The question was which of 9 crystals of the NiAs type would reach a minimum optical phonon frequency of 55.90 cm⁻¹, to within 7.00 cm⁻¹. To answer it, the minimum optical phonon frequency was calculated for one candidate after another with PBEsol, using CP2K. The table below gives the mean atomic mass of every candidate, which was known before the search.

```
candidate  mean atomic mass (u)
NbSe                      85.94
TiAs                      61.39
NiSn                      88.70
PdTe                     117.01
TiS                       39.96
CoSn                      88.82
RhSn                     110.81
VN                        32.47
AuSn                     157.84
```

Since earlier results for crystals of the NiAs type mostly paired a higher mean atomic mass with a lower minimum optical phonon frequency, this was used to decide which candidate to try. I started with CoSn, which gave 144.44 cm⁻¹. This was too high, so a crystal with a higher mean atomic mass was chosen next: PdTe, whose mean atomic mass was 117.01 u. It gave 85.16 cm⁻¹. To bring the value down, a candidate with a higher mean atomic mass was needed. The choice was AuSn, at 157.84 u, and its result was 54.14 cm⁻¹. This crystal was therefore the one sought, found after three runs.